The task is to find a biaxial strain in the (001) plane for Hf2VN3 (P2/m). At that biaxial strain in the (001) plane, the volume per atom should be 10.43 Å³, within 0.03 Å³. Calculations with PBEsol in VASP 6.6.1 answer this. The settings at which a calculation may be performed are restricted to -2.4, -1.2, 0, +1.2 and +2.4 %.

At +1.2 %, the first run yields 10.75 Å³.

So far the result was too high. It is known that stretching a crystal usually gives it more volume. That pointed to −1.2 % as the next setting. The run gave 10.45 Å³. The target is met within the tolerance. That ends the search after two runs.